**A target density of states near the Fermi level among films that contain tungsten**

The question is which of 11 films that contain tungsten reaches a density of states near the Fermi level of 1.2 states/eV per atom, to within 0.1 states/eV per atom. Each candidate is calculated separately with PBE, using GPAW 26.7.0. Earlier calculations give the mean nearest-neighbour distance of each candidate, as listed below.

| candidate | crystal structure | film | mean nearest-neighbour distance (Å) |
|---|---|---|---|
| Ta5WC6(010) | Cmmm | 13.4 Å | 2.17 |
| WMoC2(100) | Imm2 | 7.3 Å | 2.12 |
| Ti2Ta3W5(010) | – | 12 Å, Ti at the surface | 2.73 |
| Ni2WMo2(100) | C2/m | 4.0 Å | 2.56 |
| W3Si4Ge2(100) | Fmm2 | 9.2 Å | 2.55 |
| WMoSi3Ge(110) | P4mm | 9.2 Å | 2.54 |
| TiW5(010) | Cmmm | 13.5 Å | 2.70 |
| TiWSi2(010) | P-6m2 | 8.9 Å | 2.54 |
| NbW2(001) | I4/mmm | 9.7 Å | 2.70 |
| Hf3WO8(010) | Cmmm | 6.9 Å | 1.99 |
| PdWSi(001) | Pnma | 7.5 Å | 2.47 |

For films that contain tungsten, earlier results give a useful rule: when the mean nearest-neighbour distance is larger, the density of states near the Fermi level is mostly higher too. The choice below follows this rule.

First, TiW5(010) is calculated. The result is a density of states near the Fermi level of 0.6 states/eV per atom.

This is too low, so the next candidate should have a larger mean nearest-neighbour distance. We take Ti2Ta3W5(010), whose mean nearest-neighbour distance is 2.73 Å. It gives 1.2 states/eV per atom.

This crystal meets the target of 1.2 states/eV per atom within the tolerance. The search ends here, after two runs.